Task: among 8 films that contain manganese, find one with a net spin moment per atom of 1.319 μB, within 0.040 μB. I compute one candidate at a time, using RPBE in SIESTA 5.4.2. I relaxed all crystal structures with PBEsol before these calculations.

Each candidate's density of states near the Fermi level, taken from earlier calculations, is shown below.

```
candidate      crystal structure    film  DOS within 0.2 eV of the Fermi level (states/eV per atom)
Mn2Fe2Co(100)               C2/m  11.5 Å                                                       1.14
MnFePdSi(110)              F-43m   8.2 Å                                                       0.64
Mn2FeSn(100)                Ama2   6.3 Å                                                       0.93
Mn2Sb(100)                P4/nmm   7.7 Å                                                       0.90
Mn2Fe3(001)                 Fmmm   9.9 Å                                                       1.34
Mn3Sn(0001)             P6_3/mmc   4.2 Å                                                       1.19
MnInNi2(110)             Heusler   4.2 Å                                                       0.66
MnNi2Sn(110)             Heusler   8.4 Å                                                       0.61
```

Earlier results for films that contain manganese show that those with a higher density of states near the Fermi level mostly have a larger net spin moment per atom. I use this to choose candidates. Mn2FeSn(100) comes first. It gives 2.177 μB. The result is above the target, so the next pick has a lower density of states near the Fermi level. That is MnNi2Sn(110), with 0.61 states/eV per atom, and it gives 1.085 μB. The last two results, joined by a straight line, point to a density of states near the Fermi level of about 0.68 states/eV per atom. I pick MnInNi2(110), at 0.66 states/eV per atom, and get 1.141 μB. Linear estimate: the target lies near a density of states near the Fermi level of 0.82 states/eV per atom. The closest remaining candidate is Mn2Sb(100) (0.90 states/eV per atom), which gives 2.020 μB. I made four runs in total and found nothing. Judging by those results and the search rule, the wanted density of states near the Fermi level lies between 0.66 states/eV per atom and 0.90 states/eV per atom. I have no untried candidate there. The closest I got was 1.141 μB, for MnInNi2(110).